We look among 11 films with (11-20) faces for one whose surface energy equals 0.84 J/m² to within 0.02 J/m². Each candidate in turn receives a Stillinger-Weber calculation in LAMMPS 22 Jul 2025. Previous calculations provide the mean nearest-neighbour distance of all candidates, and the following table summarizes them.

```
candidate          crystal structure    film  mean nearest-neighbour distance (Å)
Cd2HgTe2Se(11-20)               P3m1   9.0 Å                                 2.71
Zn3Te2Se(11-20)                 P3m1   8.4 Å                                 2.55
Zn2TeS(11-20)                    R3m   8.2 Å                                 2.43
Zn4HgS5(11-20)                   R3m   7.7 Å                                 2.36
Zn4CdS5(11-20)                   R3m   7.7 Å                                 2.35
Zn2CdSeS2(11-20)                P3m1   7.9 Å                                 2.40
ZnCdTeSe(11-20)                  R3m   8.8 Å                                 2.55
ZnSe(11-20)                      R3m  10.0 Å                                 2.45
Zn4CdTeSe4(11-20)                R3m   8.2 Å                                 2.49
Cd3Hg2SeS4(11-20)                R3m   8.5 Å                                 2.54
CdTe(11-20)                 wurtzite   7.0 Å                                 2.82
```

The choice of the next candidate follows a trend seen in earlier results for films with (11-20) faces: a larger mean nearest-neighbour distance mostly comes with a lower surface energy.

A first calculation, for Cd2HgTe2Se(11-20), returns 0.55 J/m². Since the result falls short of the target, the next candidate has a smaller mean nearest-neighbour distance. We take Zn4CdTeSe4(11-20) (2.49 Å) and find 0.77 J/m². The last two results, joined by a straight line, point to a mean nearest-neighbour distance of about 2.42 Å. Of the candidates left, Zn2TeS(11-20) (2.43 Å) comes closest, and its calculation returns 0.80 J/m². A linear estimate from the last two results places the target near a mean nearest-neighbour distance of 2.35 Å. We take Zn4CdS5(11-20), the closest of those left at 2.35 Å, and obtain 1.11 J/m². Drawing a straight line through the two latest results, we expect the target at a mean nearest-neighbour distance of roughly 2.42 Å. Zn2CdSeS2(11-20), with 2.40 Å, lies nearest among the rest. It yields 0.94 J/m². After five runs, the search ends without a match. The results so far, together with the rule that guides the search, place the wanted crystal at a mean nearest-neighbour distance between 2.40 Å and 2.43 Å, but none of the untried candidates falls in that range. The closest result belongs to Zn2TeS(11-20), at 0.80 J/m².